We look for a crystal with a net spin moment per atom of 1.37 μB, within 0.02 μB, among 11 crystals of space group Pmm2 that contain palladium. Candidates are calculated one at a time with PBEsol, using FLEUR MaX-R8.1.

Previous calculations provide the density of states near the Fermi level for all candidates, summarised here.

\begin{tabular}{lr}
\hline
candidate & DOS within 0.2 eV of the Fermi level (states/eV per atom) \\
\hline
MnCo2Ni4Pd & 1.52 \\
Ni2PdPt & 1.72 \\
MnCoNiPd & 0.85 \\
FeCo6Pd & 0.93 \\
Co6NiPd & 0.96 \\
FeCo2Pd3 & 1.00 \\
Co6CuPd & 0.96 \\
Co6PdRu & 1.12 \\
Fe2Ni2PdPt3 & 0.89 \\
Fe2Ni3Pd2Pt & 0.81 \\
Fe4Ni2PdPt & 0.76 \\
\hline
\end{tabular}

Among crystals of space group Pmm2 that contain palladium, a higher density of states near the Fermi level has mostly gone together with a smaller net spin moment per atom in earlier results, and the search uses this to choose the next candidate.

A first calculation for MnCoNiPd gives a net spin moment per atom of 1.53 μB. Since the value is too high, the next choice is FeCo2Pd3, with a higher density of states near the Fermi level of 1.00 states/eV per atom. The result is 1.25 μB. A straight line through the last two results puts the target at a density of states near the Fermi level of about 0.94 states/eV per atom. Of the candidates left, FeCo6Pd comes nearest, at 0.93 states/eV per atom, and it gives 1.59 μB. That is too high. A candidate with a higher density of states near the Fermi level is needed, so Co6NiPd (0.96 states/eV per atom) comes next and gives 1.38 μB. This is the crystal the search was looking for.